# Which of the crystals that contain germanium has the required static permittivity

This search covers 14 crystals that contain germanium. The goal is a static permittivity of 23.0 within 1.0, and candidates are calculated one after another using PBE in VASP 6.6.1. From earlier calculations, the band gap of each candidate is already known:

```
candidate   structure  band gap (eV)
HfGe2SnO8        C222           1.84
Li4GeS4          Cmcm           2.06
Li4GeS3O       Cmc2_1           1.85
Si5GeN8           I-4           3.56
MgGeP2          I-42d           1.49
RbAlGeO4         P6_3           3.74
GeO2            Fd-3m           2.58
Li4GeS2O2        Cmcm           1.92
Hf2SiGeO8        Immm           1.56
Li8Ge2SO7          Pm           2.83
Ti3GeO8         P-4m2           2.04
HfSiGeSnO8         P2           2.34
ZrSi4GeN8         I-4           2.27
GeC7            P-43m           2.41
```

Among crystals that contain germanium, a larger band gap has mostly gone with a lower static permittivity in earlier results, and this guides which candidate to try next.

1. We start with Si5GeN8. It gives 9.8.
2. That is below the target, so the next candidate should have a smaller band gap: GeO2, whose band gap is 2.58 eV. It gives 6.1.
3. With GeO2, the value moved further from the target, which the rule of thumb did not predict. Band gap alone is not enough, so we keep searching. To bring the value up toward the target, we try a smaller band gap. Hf2SiGeO8, at 1.56 eV, gives 23.2.

This is close enough to the target, and the search among the candidates ends here after three runs.